At which biaxial strain in the (100) plane does SrCaRu2O6 (I-42m) reach a density of states near the Fermi level of 0.403 states/eV per atom, within 0.006 states/eV per atom? This is determined by calculations with PBE in Quantum ESPRESSO 7.5. The data set contains runs at -1.5, 0, +1.5 and +3 % and at no other settings.

Run 1: 0 %, result 0.443 states/eV per atom. Since the result exceeds the target and one run cannot show the trend, +1.5 % is tried next. Result: 0.406 states/eV per atom. This is within the tolerance, and the search ends.